Screening crystals that contain scandium by their Young's modulus

This search asks which of 9 crystals that contain scandium reaches a Young's modulus of 333.8 GPa, within 9.0 GPa. We use PET-OMat-S+D3(BJ) in UPET 0.3.1 and calculate one candidate at a time. For each candidate, the volume per atom is known from previous calculations. These values are collected here.

| candidate | volume per atom (Å³) |
|---|---|
| YSc4N5 (C2/m) | 11.871 |
| Y2Sc3AlN6 (C2) | 11.905 |
| Y3Sc2InN6 (P2/m) | 13.080 |
| ScInSe3 (P3m1) | 26.135 |
| ScInN2 (P-4m2) | 15.027 |
| ScAlN2 (Pmmn) | 9.792 |
| YScN2 (C2) | 12.835 |
| YSc2In3N6 (Cm) | 12.518 |
| ScAl2GaIn2N6 (Cm) | 12.860 |

A useful guide here comes from earlier results for crystals that contain scandium. In these, a larger volume per atom is mostly found together with a lower Young's modulus, and we chose candidates accordingly.

1. Our first choice is YSc2In3N6, with a calculated Young's modulus of 266.2 GPa.
2. This is too low, so we next take a crystal with a smaller volume per atom: ScAlN2, whose volume per atom is 9.792 Å³. It gives 394.2 GPa.
3. A straight line through the last two results puts the target at a volume per atom of about 11.078 Å³. Of the candidates left, YSc4N5 comes nearest, with 11.871 Å³, and it gives 354.2 GPa.
4. That is too high. The next candidate should have a larger volume per atom, so we choose Y2Sc3AlN6, with 11.905 Å³, and obtain 267.5 GPa.

After four runs, the search ends without a match. The results so far and the rule that guided the search indicate that the crystal we want should have a volume per atom between 11.871 Å³ and 11.905 Å³. None of the candidates left untried falls in that range, however. The closest result came from YSc4N5, at 354.2 GPa.